**Search over strain along [010] under uniaxial stress for a target density of TaNb2Al7Co2 (Cm)**

At which strain along [010] under uniaxial stress does the density of TaNb2Al7Co2 (Cm) come to 6.22 g/cm³, within 0.01 g/cm³? Runs with r2SCAN in VASP 6.6.1 were made to find out. No runs were possible between or beyond the listed settings, which were -1.5, -0.75, 0, +0.75 and +1.5 %.

At 0 %, the first run gave 6.28 g/cm³.

The value so far was too high. Since stretching a crystal usually lowers its density, the next run used +1.5 %, which gave 6.22 g/cm³. That met the target of 6.22 g/cm³ within the tolerance, so the search stopped.